For NbMoN2 (P-6m2), the pressure is varied until the calculated maximum zone-centre phonon frequency without LO shift equals 572.46 cm⁻¹ within 1.00 cm⁻¹. All runs use MACE-MPA-0 in MACE 0.3.16. Calculations are available only at the settings 0, 2.5, 5, 7.5 and 10 GPa.

A first calculation at 2.5 GPa gives a value of 558.35 cm⁻¹.

A second point is needed, as the value is too low but one run cannot show which way to go. At 5 GPa, the result is 565.86 cm⁻¹.

A straight line through the last two runs reaches the target at about 7.2 GPa. The nearest available setting is 7.5 GPa, which gives 572.92 cm⁻¹.

Since this value is within the tolerance of the target value, no further runs are needed.

For reference, the runs described above are given below in the order in which they were made.

<table>
<tr><th>pressure (GPa)</th><th>max. phonon at Γ, no LO shift (cm⁻¹)</th></tr>
<tr><td>2.5</td><td>558.35</td></tr>
<tr><td>5</td><td>565.86</td></tr>
<tr><td>7.5</td><td>572.92</td></tr>
</table>